**The strain along [1-100] under uniaxial stress at which LaPt5 (P6/mmm) reaches the density I was after**

For LaPt5 (P6/mmm), I searched for the strain along [1-100] under uniaxial stress that sets its density to 16.016 g/cm³, within 0.009 g/cm³, using optB88-vdW in CP2K. I could only run the calculations at -1.6, -0.8, 0, +0.8 and +1.6 %, so the answer has to come from those settings.

My first run, at 0 %, gives 16.068 g/cm³. So far the value was too high. It is well established that stretching a crystal usually lowers its density, so the next setting to try was +1.6 %, and it gave 15.972 g/cm³.

Drawing a straight line through the last two results, I expect the target near +0.87 %. I ran the closest available setting, +0.8 %, and got 16.020 g/cm³. That result lies within the tolerance, so three runs were all it took.